# Screen of crystals of space group R-3m by elastic constant C33

This section looks for a crystal among 12 crystals of space group R-3m whose elastic constant C33 is 93.81 GPa, within 20.00 GPa. Candidates are calculated one after another with PET-OMat-S in UPET. Listed below is the volume per atom of the candidates, as found in earlier calculations.

| candidate | volume per atom (Å³) |
|---|---|
| Bi2SbCl | 29.508 |
| Co3Pt2Si10 | 14.198 |
| Co3RuSi8 | 13.424 |
| CaPd4O8 | 14.529 |
| Cs4CrPtF12 | 21.666 |
| In2Co3 | 15.451 |
| Zr2Nb2MoC5 | 11.819 |
| Hf2WMo2C5 | 11.206 |
| GdInN2 | 14.256 |
| LaSm | 35.449 |
| LiScS2 | 18.003 |
| Cu4Ru | 12.378 |

For crystals of space group R-3m, earlier results suggest that the elastic constant C33 is mostly lower where the volume per atom is larger. Candidates are chosen with this in mind.

The search begins with Co3RuSi8, which gives 248.96 GPa. The result exceeds the target. Moving to a larger volume per atom, the next candidate is Cs4CrPtF12 (21.666 Å³), which gives 21.81 GPa. A straight line through the last two results puts the target at a volume per atom of about 19.054 Å³. Of the remaining candidates, LiScS2 comes nearest (18.003 Å³), and it gives 84.84 GPa. This is the crystal that was looked for, so the search ends here.